The aim here is to find at which pressure the lattice parameter a of TiS2 (R-3m) comes to 3.344 Å, within 0.003 Å. I answer this with rev-vdW-DF2 calculations in VASP. Calculations can be carried out only at the following settings: 0, 1, 2, 3 and 4 GPa.

The first run, at 0 GPa, gave 3.385 Å. Given that pressure usually shortens the lattice parameters, and that the value so far was too high, the appropriate next setting was 1 GPa. At this setting I found 3.370 Å. The last two runs, joined by a straight line, point to about 2.7 GPa. At 3 GPa, the closest available setting, I obtained 3.344 Å. This is close enough to 3.344 Å to fall within the tolerance, so no further runs were needed.